**SiGe (zinc blende): finding the thickness of a hydrogen-capped film with (110) faces that gives the wanted minimum direct gap**

I looked for the thickness of a hydrogen-capped film with (110) faces that gives SiGe (zinc blende) a minimum direct gap of 0.90 eV, allowing 0.03 eV either way. The calculations use LDA in VASP. Before these calculations I relaxed the structures with PBEsol. The available runs cover 5.9, 7.9, 9.8 and 11.8 Å and nothing in between.

The first run, at 9.8 Å, gives 0.98 eV. The result lies above the target. I do not yet know which way to go, so I try 7.9 Å, which gives 1.15 eV.

The value moved the wrong way, so the next run is at 11.8 Å, on the opposite side: 0.89 eV. This result meets the target within the tolerance, and three runs were enough.